This entry seeks, among 9 crystals that contain silicon, one with a formation energy of −0.231 eV/atom, within 0.020 eV/atom. The formation energy is calculated for one candidate at a time with r2SCAN in VASP. Earlier calculations give the volume per atom of each candidate, as listed below.

```
candidate	structure	volume per atom (Å³)
ThSi2	I4/mmm	20.529
Ti2TaVSi4Ge4	C222	14.615
Si9Ge7	P3m1	21.196
SiGeSn4As8	Pm	28.848
V2WMoSi8	Cmm2	13.020
NbVW2Si5	Cm	13.967
In2Si	antifluorite	25.190
TiSi2C3	P6_3mc	11.239
ZrSi5Ge6	Cm	21.189
```

Within crystals that contain silicon, earlier results link a larger volume per atom to a higher formation energy in most cases, which guides the choice of candidates. Starting with Si9Ge7 gives 0.028 eV/atom. With the result too high, Ti2TaVSi4Ge4 is chosen for its smaller volume per atom of 14.615 Å³. It returns −0.349 eV/atom. With the result too low, ThSi2 is chosen for its larger volume per atom of 20.529 Å³. It returns −0.234 eV/atom. That value meets the target of −0.231 eV/atom, so this crystal is the one looked for.